## A scan over the biaxial strain in the (0001) plane to reach a wanted density for ReW2O9 (P-3m1)

Using VASP with PBEsol, we search for the biaxial strain in the (0001) plane at which ReW2O9 (P-3m1) has a density of 6.961 g/cm³, to within 0.008 g/cm³. Runs can be done at 0, +0.8, +1.6 and +2.4 %, but not at any setting in between or beyond.

The search begins at 0 %, with a result of 7.072 g/cm³. The current result is too high. Given that stretching a crystal usually lowers its density, the setting +0.8 % is the sensible next step, and it yields 7.028 g/cm³.

Still short of the target in the same direction, we continue to +1.6 %, which gives 6.985 g/cm³. A linear estimate from the last two runs points to about +2.05 %. We use +2.4 %, the nearest setting we can run, and obtain 6.943 g/cm³. Between +1.6 % and +2.4 %, two neighbouring settings, the result crosses the target of 6.961 g/cm³, yet neither result is close enough to count. The best we can offer is +2.4 %, which gives 6.943 g/cm³. Linear interpolation places the target near +2.06 %.